Here we want to know what share of Sn replaced by Ge brings the lattice parameter c of SrCaSn (Pnma) to 9.449 Å, within a tolerance of 0.020 Å. Each step is a calculation with PET-OMat-S using UPET. You cannot pick any value you like here. Runs are possible at 0, 25, 50, 75 and 100 %, and at no other settings.

Starting at 100 %, the result is 9.209 Å. Because we started at an extreme setting and the result was too low, there is only one direction left to go. Next comes 75 %, which gives 9.315 Å. From the last two runs, a linear estimate puts the target at roughly 43 %. We take 50 %, the nearest available setting, and obtain 9.435 Å. That is within the tolerance of the target, so the search is finished.